Here we search 13 crystals that contain phosphorus for a minimum direct gap of 1.087 eV. The tolerance is 0.090 eV. We calculate one candidate after the other with optB88-vdW in CP2K. The structures used here come from an earlier relaxation with PBE.

Here is the mean atomic mass of each candidate. These values are already known.

```json
[
  {"candidate": "Al4PN3", "structure": "Pm", "mean atomic mass (u)": 22.62},
  {"candidate": "AlPO4", "structure": "P3_121", "mean atomic mass (u)": 20.33},
  {"candidate": "Al6Sb2As3P", "structure": "P3m1", "mean atomic mass (u)": 55.10},
  {"candidate": "Ga2In4AsP5", "structure": "Pm", "mean atomic mass (u)": 69.04},
  {"candidate": "Al4In3As2P5", "structure": "Cm", "mean atomic mass (u)": 54.08},
  {"candidate": "Al6Sb3AsP2", "structure": "Cm", "mean atomic mass (u)": 55.34},
  {"candidate": "B6P", "structure": "R-3m", "mean atomic mass (u)": 13.69},
  {"candidate": "Al3As2P", "structure": "P3m1", "mean atomic mass (u)": 43.63},
  {"candidate": "GaInP2", "structure": "Pmn2_1", "mean atomic mass (u)": 61.62},
  {"candidate": "B2PN", "structure": "R3m", "mean atomic mass (u)": 16.65},
  {"candidate": "B2PN", "structure": "P3m1", "mean atomic mass (u)": 16.65},
  {"candidate": "Al3InAs3P", "structure": "R3m", "mean atomic mass (u)": 56.44},
  {"candidate": "K3GaP2", "structure": "C2/c", "mean atomic mass (u)": 41.49}
]
```

Earlier results for crystals that contain phosphorus link the two properties the opposite way: a higher mean atomic mass mostly comes with a smaller minimum direct gap. This holds for crystals that contain phosphorus, and we use it to guide the choice. We start with Al3As2P. The result is 2.049 eV. That is too high. So next we pick a crystal with a higher mean atomic mass: Al3InAs3P, at 56.44 u. It gives 0.900 eV. The linear estimate from the last two results is a mean atomic mass of about 54.36 u. Al4In3As2P5, at 54.08 u, is the nearest one left. Its result is 1.082 eV. That is close enough to 1.087 eV. This crystal is the one we wanted.